What share of Sc replaced by In brings ScN (zinc blende) to the wanted volume per atom

The task is to find the share of Sc replaced by In at which ScN (zinc blende) has a volume per atom of 15.71 Å³, to within 0.07 Å³. The volume per atom is calculated with PBE in ABINIT. We are restricted to runs at 0, 25, 50, 75 and 100 %.

The search begins with a run at 100 %, which gives 16.10 Å³. Next comes 50 %, which gives 15.32 Å³. It is chosen because the first run, made at the extreme setting, gave a value that was too high, so only settings on the opposite side are left to try. The linear estimate from the last two runs is about 75 %. The closest setting we can use is 75 %, and there the result is 15.71 Å³. No more runs are needed, since this result is within the tolerance of the target.